Among 13 crystals of two elements, one with a volume per atom of 22.6 Å³ is sought, within 0.6 Å³. The candidates are calculated one by one with CHGNet 0.3.0+D3(BJ) in the chgnet package.

The mean atomic mass is already known for each candidate. It is listed below.

| candidate | structure | mean atomic mass (u) |
|---|---|---|
| GeO2 | I4_1/amd | 34.9 |
| GeO2 | P6_3/mmc | 34.9 |
| Ta2O5 | Cmcm | 63.1 |
| ZnTe | P6_222 | 96.5 |
| GeF4 | C2/c | 29.7 |
| GeO2 | Fd-3m | 34.9 |
| GaS | R-3m | 50.9 |
| HfS2 | CdI2 type | 80.9 |
| CdCl2 | R-3m | 61.1 |
| CaCl2 | fluorite | 37.0 |
| LiC | Immm | 9.5 |
| SnSe2 | CdI2 type | 92.2 |
| AlN | rock salt | 20.5 |

Candidates are chosen with one trend in mind. In earlier results for crystals of two elements, those with a higher mean atomic mass mostly show a larger volume per atom.

For ZnTe, the first candidate, the volume per atom is 25.5 Å³.

The value is too high. The next crystal, HfS2, has a lower mean atomic mass of 80.9 u. The result is 21.8 Å³.

The last two results, joined by a straight line, suggest a mean atomic mass of about 84.3 u. SnSe2 is nearest among those left, at 92.2 u. It gives 24.6 Å³.

The search stops with no crystal found. To fit, a crystal would need a mean atomic mass of at least 80.9 u and at most 92.2 u. This follows from the results of three runs and from the rule used to pick candidates. No remaining candidate has such a mean atomic mass. The nearest value came from HfS2, which has 21.8 Å³.